Suppose we need a crystal with a density of states near the Fermi level of 1.189 states/eV per atom, within 0.040 states/eV per atom, and we have 14 sheets that contain sulfur to choose from. The density of states near the Fermi level is calculated with rev-vdW-DF2 in VASP, one candidate at a time.

Before we start, it helps to look at what earlier calculations tell us. The following table gives the mean nearest-neighbour distance for each candidate.

\begin{tabular}{lrr}
\hline
candidate & form & mean nearest-neighbour distance (Å) \\
\hline
ReWMoS6 & 2 layers & 2.395 \\
MgSiS3 & parallel, S over a deeper S & 2.375 \\
TiSnSe2S2 & single layer & 2.511 \\
ReSnS4 & 2 layers & 2.319 \\
NbCrSe2S2 & 2 layers & 2.429 \\
ZnSiS3 & single layer & 2.311 \\
HfSnTe2S2 & single layer & 2.668 \\
TaWMo2S8 & 2 layers & 2.414 \\
ZrPtTe2S2 & 2 layers & 2.554 \\
Hf3Te2Se2S2 & single layer & 2.631 \\
CrBiS2Br2 & single layer & 2.589 \\
CoSO & 2 layers & 2.023 \\
Ni2SeS & 2 layers & 2.237 \\
NbS2 & turned 180°, S over a hollow & 2.476 \\
\hline
\end{tabular}

Earlier results for sheets that contain sulfur show that those with a larger mean nearest-neighbour distance mostly have a lower density of states near the Fermi level, and we can use this to guide our choice.

A first calculation for ZrPtTe2S2 gives 0.268 states/eV per atom.

Since the result is too low, the next candidate should have a smaller mean nearest-neighbour distance. CoSO, at 2.023 Å, gives 1.158 states/eV per atom.

So this is the crystal we were looking for, with a result close enough to 1.189 states/eV per atom. The search took two runs.